## Biaxial strain in the (0001) plane required for a given band gap of ScAlGa2O6 (R3)

The objective is a band gap of 3.88 eV for ScAlGa2O6 (R3), to within 0.05 eV, by adjusting the biaxial strain in the (0001) plane. Each run is a PBE calculation in Quantum ESPRESSO. Only the following settings can be evaluated: -3, -1.5, 0, +1.5 and +3 %.

The starting point is 0 %. The result there is 3.71 eV. With the value too low and only one run available, the correct direction is unknown. A run at -3 % gives 4.04 eV. A linear estimate from the last two runs places the target near -1.5 %. The run is therefore made at -1.5 %, the closest available setting, and gives 3.91 eV. The result agrees with the target of 3.88 eV within the tolerance, so no further runs are needed.